Screening crystals that contain oxygen by band gap

The aim is to find, among 14 crystals that contain oxygen, one with a band gap of 3.411 eV, give or take 0.200 eV. Candidates are calculated one by one with LDA in ABINIT. From previous calculations, the mean nearest-neighbour distance of every candidate is known. The table lists them.

| candidate | mean nearest-neighbour distance (Å) |
|---|---|
| YAl2InO6 (R32) | 1.9221 |
| Mg3ZnO4 (P3m1) | 1.9502 |
| NaTaO3 (P4/mbm) | 2.0558 |
| Sr2TeO (P4/mmm) | 3.0040 |
| SnO2 (rutile) | 2.0460 |
| BiPO4 (I4_1/a) | 1.6847 |
| PbO2 (rutile) | 2.1495 |
| WO3 (ReO3 type) | 1.8846 |
| SnO2 (P4_2/nmc) | 2.0221 |
| TiO2 (P3_121) | 1.7916 |
| BaSrHf2O6 (P4/mmm) | 2.1981 |
| Li8GeO6 (P6_3cm) | 1.8510 |
| SrWO4 (I4_1/a) | 1.8996 |
| In2CO (P-6m2) | 2.2099 |

For crystals that contain oxygen, earlier data suggest the mean nearest-neighbour distance and the band gap mostly move in opposite directions: a larger mean nearest-neighbour distance usually means a smaller band gap. This steers the search. The search opens with YAl2InO6, and the result is 2.443 eV. That is too low, so a crystal with a smaller mean nearest-neighbour distance is next: TiO2, whose mean nearest-neighbour distance is 1.7916 Å. It gives 3.505 eV. This crystal fits the target, and the search ends here.